**Target volume per atom for Ge3C (P6_3mc): a scan over biaxial strain in the (0001) plane**

The aim is to find the biaxial strain in the (0001) plane at which the volume per atom of Ge3C (P6_3mc) reaches 17.820 Å³, within 0.030 Å³. Calculations with PBE in GPAW 26.7.0 answer this. Only the settings 0, +0.75, +1.5 and +2.25 % were available for the runs.

The starting point is +1.5 %. It gives 18.268 Å³. The value obtained so far is too high. Since stretching a crystal usually gives it more volume, the search moves to 0 %. This run gives 17.830 Å³. The result falls within the tolerance. In total, the search took two runs.